Here it is shown how one of 15 crystals of space group P3m1 can be found with an elastic constant C11 within 20.0 GPa of 569.7 GPa. Each calculation is made with PBEsol in the unnamed code and covers a single candidate.

From earlier calculations, the volume per atom is already available for every candidate. These values are shown below.

| candidate | volume per atom (Å³) |
|---|---|
| TaWMoAs3 | 16.232 |
| Al4PN3 | 12.481 |
| AlGa2In3P6 | 22.753 |
| TiTaMo | 16.297 |
| TiWC | 12.298 |
| Al3SbAsP | 23.972 |
| Rb2KTa2NbO9 | 13.016 |
| Mg2Cd4SeS5 | 24.530 |
| AgIrRuMo | 14.762 |
| Ge2Sn3C | 24.143 |
| AlWMoC | 12.915 |
| Al2GaBiAs2 | 25.626 |
| HfNbV2N4 | 9.652 |
| YScInN3 | 12.646 |
| Hg3TeSeS | 29.422 |

Among crystals of space group P3m1, a larger volume per atom has mostly been found together with a lower elastic constant C11 in earlier results. The search is guided by this rule. The first candidate is Ge2Sn3C, for which an elastic constant C11 of 106.2 GPa is obtained. This result is too low, so a crystal with a smaller volume per atom is chosen next: HfNbV2N4, whose volume per atom is 9.652 Å³. It gives 574.3 GPa. This result lies within the tolerance, and the search among the crystals is stopped here after two runs.